We looked for the biaxial strain in the (001) plane at which the in-plane stress of NaMgAs (P4/nmm) comes to -0.85 GPa, give or take 0.20 GPa. All runs were done with PBE in GPAW. Runs exist for -2.4, -1.2, +1.2 and +2.4 % and for no other settings.

A first calculation at +1.2 % comes out at 0.78 GPa. So far the result is too high. We know that more stretching needs more tensile stress, so the search moves to -1.2 %. That run gives -0.89 GPa.

This lands within the tolerance around the target of -0.85 GPa, so no further runs are needed. Between the runs, an interpolated estimate for exactly -0.85 GPa is about -1.14 %.